The target is a density of 5.09 g/cm³ for YZnPO (R-3m), to within 0.01 g/cm³. The setting varied is biaxial strain in the (10-10) plane, and each run uses PBEsol in SIESTA. The data cover the settings -1.6, -0.8, 0, +0.8 and +1.6 % and no others.

The search begins at 0 %, with a result of 5.19 g/cm³. At this point the value is too high. From physics, stretching a crystal usually lowers its density, so +1.6 % comes next, with a result of 5.08 g/cm³. The search is complete after two runs, since the result lies within the tolerance. By interpolation, the setting for exactly 5.09 g/cm³ is about +1.455 %.